Which of 14 crystals of three elements has a mean nearest-neighbour distance of 2.6220 Å, within 0.0400 Å? The mean nearest-neighbour distance is calculated with PBEsol in VASP, one candidate at a time. Below, the known mean atomic mass is given for each candidate.

| candidate | mean atomic mass (u) |
|---|---|
| Y4Sb2S3 (P-6m2) | 77.26 |
| Cd8Te5S3 (P3m1) | 102.09 |
| Fe2CoPd (Pmmm) | 69.26 |
| MnCo2Ni5 (Cmmm) | 58.28 |
| LaIn2Ni (Cmmm) | 106.81 |
| NbV3O8 (Immm) | 31.14 |
| Al5SbAs4 (I-4m2) | 55.64 |
| Ta3Nb2Ru5 (P4/mmm) | 123.40 |
| CoCuAg2 (P4/mmm) | 84.55 |
| AlPO4 (Pnma) | 20.33 |
| NbAl2Ru3 (P4/mmm) | 75.01 |
| Ge3SnO7 (C2) | 40.78 |
| Sc2GeTe4 (Cmme) | 96.13 |
| HfCoAs (half-Heusler) | 104.12 |

Among crystals of three elements, a higher mean atomic mass has mostly gone with a larger mean nearest-neighbour distance in earlier results. The search uses this as a guide.

The search begins with Y4Sb2S3, which gives 2.7786 Å.

Too high. Next comes Fe2CoPd, whose mean atomic mass is lower at 69.26 u, and it gives 2.4863 Å.

Drawing a straight line through the last two results points to a mean atomic mass of about 72.97 u. NbAl2Ru3, with 75.01 u, is nearest among those left and gives 2.6168 Å.

This is within the tolerance of the target, so this crystal is the one sought.